**Search among crystals that contain oxygen for a given volume per atom**

Among 15 crystals that contain oxygen, the workflow seeks one with a volume per atom within 0.30 Å³ of 11.07 Å³, calculating the volume per atom with SevenNet-l3i5 in SevenNet for one candidate at a time. Candidates and their known mean atomic mass:

| candidate | mean atomic mass (u) |
|---|---|
| Mg3Zn4CdO8 (Pm) | 35.9 |
| Mg2ZnO3 (Immm) | 27.0 |
| BaSr3Sn4O12 (Pmm2) | 53.4 |
| SrHf2SnO6 (P4/mmm) | 65.9 |
| Ba3Zr2SnO9 (Cmmm) | 57.1 |
| TiMnO3 (R-3) | 30.2 |
| Ce3ZrO8 (C2/m) | 53.3 |
| NbPb2BiO6 (Pmm2) | 81.2 |
| ScAl2GaO6 (R32) | 26.5 |
| Ni3P2O8 (P2_1/c) | 28.2 |
| Sr2NbBiO6 (Pmm2) | 57.3 |
| LaYGa2O6 (I-42m) | 46.3 |
| GeO2 (Fd-3m) | 34.9 |
| Cu7AgO4 (C2/m) | 51.4 |
| Sr2TeSeO6 (Pm) | 47.8 |

Within crystals that contain oxygen, candidates with a higher mean atomic mass have mostly shown a larger volume per atom in earlier results, which directs the selection.

Run 1: Mg3Zn4CdO8, giving 12.88 Å³. This is too high, so the next candidate has a lower mean atomic mass: Mg2ZnO3, with 27.0 u. It gives 9.84 Å³. The linear estimate from the last two results is a mean atomic mass of about 30.6 u. The closest candidate left is TiMnO3, at 30.2 u, which gives 11.26 Å³. This crystal is the one sought, and the search ends.